Selecting from crystals that contain oxygen by maximum zone-centre phonon frequency without LO shift

The task is to find, among 11 crystals that contain oxygen, a crystal whose maximum zone-centre phonon frequency without LO shift is 571.1 cm⁻¹, to within 10.0 cm⁻¹. Each candidate is calculated in turn with MACE-MPA-0 in MACE. For each candidate, the mean nearest-neighbour distance is known from earlier calculations:

| candidate | structure | mean nearest-neighbour distance (Å) |
|---|---|---|
| HfSi2PbO8 | I-4m2 | 1.74 |
| TiSi2GeO8 | P-1 | 1.80 |
| Mg3Zn2GeO6 | P3m1 | 2.00 |
| LaLu2AlO6 | I4/m | 2.01 |
| ZrHfGe2O8 | C222 | 1.95 |
| Mg2GeO4 | I-42d | 1.84 |
| ScBi3O6 | P-3m1 | 2.28 |
| ZrSi2GeN4O2 | P1 | 1.73 |
| Ba2Al3InO8 | P3 | 1.94 |
| Mg2SiSn2O8 | C2/m | 1.93 |
| Sr2LaBiO6 | P4/mmm | 2.36 |

Earlier results for crystals that contain oxygen show that those with a larger mean nearest-neighbour distance mostly have a lower maximum zone-centre phonon frequency without LO shift, and this guides the choice of candidates.

We begin with ZrSi2GeN4O2. Its maximum zone-centre phonon frequency without LO shift comes out as 887.0 cm⁻¹.

This is above the target. A larger mean nearest-neighbour distance should help. ScBi3O6 has a mean nearest-neighbour distance of 2.28 Å, and its result is 561.3 cm⁻¹.

This crystal therefore meets the target, and the search stops after two runs.